### A crystal with a set Fermi velocity among crystals that contain iridium

The task is to find a crystal with a Fermi velocity of 2.808 ×10⁵ m/s, within 0.100 ×10⁵ m/s, among 15 crystals that contain iridium. Calculations run one by one with LDA in Quantum ESPRESSO. Known mean atomic mass of each candidate:

<table>
<tr><th>candidate</th><th>structure</th><th>mean atomic mass (u)</th></tr>
<tr><td>TiAlAgIr</td><td>F-43m</td><td>93.7</td></tr>
<tr><td>AgIrRuMo</td><td>P3m1</td><td>124.3</td></tr>
<tr><td>IrRu</td><td>WC type</td><td>146.6</td></tr>
<tr><td>ZrIr3</td><td>Cu3Au type</td><td>167.0</td></tr>
<tr><td>TiAgIrRu</td><td>P3m1</td><td>112.3</td></tr>
<tr><td>NiIrRu2</td><td>P-6m2</td><td>113.3</td></tr>
<tr><td>IrW</td><td>P4/nmm</td><td>188.0</td></tr>
<tr><td>TiAlCuIr</td><td>F-43m</td><td>82.7</td></tr>
<tr><td>NbCu2Ir</td><td>P4/mmm</td><td>103.1</td></tr>
<tr><td>IrSe2</td><td>CdI2 type</td><td>116.7</td></tr>
<tr><td>IrS2</td><td>CdI2 type</td><td>85.4</td></tr>
<tr><td>CoIrRu</td><td>P3m1</td><td>117.4</td></tr>
<tr><td>CuAgIrRu</td><td>P3m1</td><td>116.2</td></tr>
<tr><td>PtIrSi</td><td>half-Heusler</td><td>138.5</td></tr>
<tr><td>IrMo</td><td>WC type</td><td>144.1</td></tr>
</table>

The search relies on earlier results for crystals that contain iridium. In these, the Fermi velocity is mostly higher where the mean atomic mass is higher.

1. ZrIr3 is calculated first. It gives 5.347 ×10⁵ m/s.
2. Too high. So the next pick has a lower mean atomic mass. AgIrRuMo, with 124.3 u, gives 4.886 ×10⁵ m/s.
3. The value is too high, so the search moves to a lower mean atomic mass. TiAlAgIr has 93.7 u, and its result is 2.758 ×10⁵ m/s.

This crystal fits. The search is complete after three runs.